Reaching a chosen Poisson's ratio in PtAs2 (Pa-3) by adjusting share of Pt replaced by Ni

At which share of Pt replaced by Ni does the Poisson's ratio of PtAs2 (Pa-3) reach 0.3154, within 0.0030? To answer this, calculations with PET-OMat-S in UPET are run at several settings. For this question we are restricted to runs at 0, 25, 50, 75 and 100 %.

We begin at 75 %, where the calculation yields 0.3013.
The value so far lies below the target. Since one run cannot show the direction to go, we try 25 % next and obtain 0.2751.
That step was in the wrong direction, and a run on the other side, at 100 %, yields 0.3165.
This lies within the tolerance of the target, so the search ends here.